This section seeks, among 12 films with (10-10) faces, a crystal whose work function equals 5.07 eV to within 0.06 eV, with each candidate calculated in turn using LDA as implemented in Quantum ESPRESSO. The mean nearest-neighbour distance of each candidate, known from earlier calculations, is listed in the following table.

```
candidate,crystal structure,film,mean nearest-neighbour distance (Å)
Hf3CN2(10-10),P-3m1,11.0 Å,2.1436
ZrTiN2(10-10),R-3m,5.3 Å,1.9728
Fe2Ni(10-10),CdI2 type,16.8 Å,2.3291
Pd2Ge(10-10),P-62m,11.5 Å,2.4599
AlCo2Pb2(10-10),P-3m1,3.5 Å,2.4301
Sc2VN3(10-10),P-3m1,5.2 Å,1.9642
NbN(10-10),NiAs type,10.2 Å,2.1389
Mg2CdO3(10-10),P-3m1,10.6 Å,2.0118
ZrN(10-10),NiAs type,8.2 Å,2.2096
NbSiC2(10-10),P6_3mc,5.5 Å,1.8985
Ru(10-10),hcp,11.6 Å,2.5942
NiPd(10-10),R-3m,4.6 Å,2.4001
```

Among films with (10-10) faces, a larger mean nearest-neighbour distance has mostly gone together with a larger work function in earlier results, which provides a guide for the search.

The search opens with Fe2Ni(10-10), for which the work function comes to 4.67 eV. The result is too low, so a candidate with a larger mean nearest-neighbour distance is needed, and Pd2Ge(10-10), at 2.4599 Å, gives 5.05 eV. With this result, the crystal in question is identified as the one that was sought, after two runs in total.